The maximum zone-centre phonon frequency without LO shift of crystals of space group I-4m2 and the selection of a candidate

In this section, 9 crystals of space group I-4m2 were searched for one with a maximum zone-centre phonon frequency without LO shift of 564.7 cm⁻¹ to within 20.0 cm⁻¹. The runs were made one after another with PET-OMAD-S in UPET.

The table below lists the mean nearest-neighbour distance of the candidates, taken from earlier calculations.

| candidate | mean nearest-neighbour distance (Å) |
|---|---|
| SrCuAuGe2 | 2.6934 |
| In2BSb2P | 2.4508 |
| Cd2HgTe3 | 2.8146 |
| GaIn4SbAs4 | 2.6147 |
| ScAl2Ga4AsN8 | 1.9423 |
| Cd2PbSe3 | 2.6923 |
| AlIn2As3 | 2.5525 |
| In5Sb3As2 | 2.7257 |
| GaGeBiSe4 | 2.6933 |

For crystals of space group I-4m2, earlier work had found that the maximum zone-centre phonon frequency without LO shift tended to be lower when the mean nearest-neighbour distance was larger. This served as a guide in choosing candidates.

A first calculation, for GaGeBiSe4, gave a maximum zone-centre phonon frequency without LO shift of 171.0 cm⁻¹. The value lay below the target. The next candidate therefore had a smaller mean nearest-neighbour distance: ScAl2Ga4AsN8, with 1.9423 Å, which gave 684.3 cm⁻¹. Since the result was too high, the search moved to In2BSb2P, a crystal with a larger mean nearest-neighbour distance of 2.4508 Å. Its value was 481.5 cm⁻¹. The search concluded after three runs without identifying the crystal. The interval from 1.9423 Å to 2.4508 Å was where its mean nearest-neighbour distance should have fallen, as judged from the results and the rule that had directed the search. None of the untried candidates had a value in that range. The closest value recorded was 481.5 cm⁻¹, belonging to In2BSb2P.